Sought: one of 17 crystals of space group P2_1/c with a band gap of 5.77 eV, within 0.20 eV. Candidates are calculated one at a time with PBE0@PBE in GPAW. Structures were relaxed beforehand with PBE. Known mean atomic mass of the candidates:

| candidate | mean atomic mass (u) |
|---|---|
| Mg3N2O8 | 18 |
| SnPS3 | 49 |
| BaMgTe4 | 112 |
| ZrO2 | 41 |
| LaAgTeS | 102 |
| CaMgTe4 | 96 |
| Na2ZnS2 | 35 |
| ZnGeN2 | 42 |
| BaGa2As2 | 85 |
| SrMgTe4 | 104 |
| SnSiO4 | 35 |
| HfS2 | 81 |
| YNbO4 | 41 |
| Rb2SrPbBr6 | 95 |
| HfO2 | 70 |
| HfSiO4 | 45 |
| HfSnO4 | 60 |

Within crystals of space group P2_1/c, earlier results show mean atomic mass and band gap mostly moving in opposite directions, a higher mean atomic mass with a smaller band gap. This guides the search. The search starts with SnPS3, which gives 3.16 eV. The value falls short of the target, so the next candidate has a lower mean atomic mass. Mg3N2O8, at 18 u, gives 7.93 eV. This is too high, so the next candidate has a higher mean atomic mass: HfSiO4, with 45 u. It gives 5.70 eV. The result is within the tolerance. This crystal is the one sought, found after three runs.